Calculations with PET-OMAD-S in UPET 0.3.1 are used to find the biaxial strain in the (0001) plane at which the volume per atom of SiC (R3m) equals 9.9 Å³ to within 0.1 Å³. The search is confined to -3, -1.5, 0, +1.5 and +3 %, since runs are possible at these settings only.

Run 1 at 0 %: 10.3 Å³.

Status: the value is too high. It is known that stretching a crystal usually gives it more volume. Setting −1.5 % lies on the side this indicates, and its result is 10.1 Å³.

A straight line through the last two runs reaches the target at about −3.0 %. The nearest available setting, −3 %, gives 9.8 Å³.

This is within tolerance of the target, and the search ends.